**Which of the crystals that contain hafnium reaches the target minimum direct gap**

The study searches 15 crystals that contain hafnium for one with a minimum direct gap of 2.638 eV, within 0.100 eV. We compute the minimum direct gap for one candidate after another, using r2SCAN in GPAW. The crystal structures stem from an earlier PBEsol relaxation. The following table lists the mean atomic mass, known beforehand for every candidate.

| candidate | mean atomic mass (u) |
|---|---|
| ZrHfSiO6 (P2) | 43.75 |
| CsRbHfI6 (F-43m) | 128.70 |
| Sr2HfTiO6 (Amm2) | 49.76 |
| Hf3N4 (I-43d) | 84.50 |
| Ca2HfPbO6 (I4/m) | 56.18 |
| HfTiPb2O6 (I4/m) | 73.68 |
| Hf2SnO6 (P-3m1) | 63.52 |
| BaHfS3 (P3m1) | 82.40 |
| MgHf2ZnO6 (R3) | 54.27 |
| CsCaHfNbO6 (F-43m) | 54.04 |
| BaHf2PbO6 (Amm2) | 79.75 |
| ZrHfO4 (P2_1/m) | 55.62 |
| Zr2HfTiO8 (I-42m) | 44.73 |
| HfSiO4 (I4_1/amd) | 45.10 |
| BaSrHf2O6 (P4/mmm) | 67.79 |

Earlier work on crystals that contain hafnium shows the minimum direct gap mostly falling as the mean atomic mass rises, so candidates with a higher mean atomic mass are expected to have a smaller minimum direct gap.

We begin with Hf3N4, which gives 2.305 eV. The result falls short of the target. We therefore pick BaHfS3, whose mean atomic mass is lower at 82.40 u, and obtain 1.964 eV. Against expectation from the mean atomic mass, the value for BaHfS3 lies further from the target. We carry on with the search. Since the value lies below the target, we choose a lower mean atomic mass and calculate HfTiPb2O6 (73.68 u), which gives 2.686 eV. It is the crystal the search is after, so no further candidate is checked.